Using r2SCAN0 in VASP, candidates from 10 crystals of two elements are calculated one after another to find a minimum direct gap of 3.68 eV, within 0.10 eV. Structures used here come from an earlier relaxation with PBE.

For every candidate, the known mean atomic mass is given in the following table.

| candidate | structure | mean atomic mass (u) |
|---|---|---|
| GaP | wurtzite | 50.3 |
| TiO2 | Pnma | 26.6 |
| Ga2S3 | Cc | 47.1 |
| Ta2O5 | Pbam | 63.1 |
| CuCl | wurtzite | 49.5 |
| ScN | P6_3/mmc | 29.5 |
| BP | wurtzite | 20.9 |
| SnO2 | Pbcn | 50.2 |
| SiO2 | rutile | 20.0 |
| RuP2 | Pnnm | 54.3 |

For crystals of two elements, earlier results point to a link: a higher mean atomic mass usually comes with a smaller minimum direct gap. The search uses this as a guide.

The search opens with GaP, which gives 3.04 eV. With the result too low, Ga2S3 is chosen for its lower mean atomic mass of 47.1 u. It yields 3.68 eV. Its value matches the target of 3.68 eV within the tolerance, so the search ends here.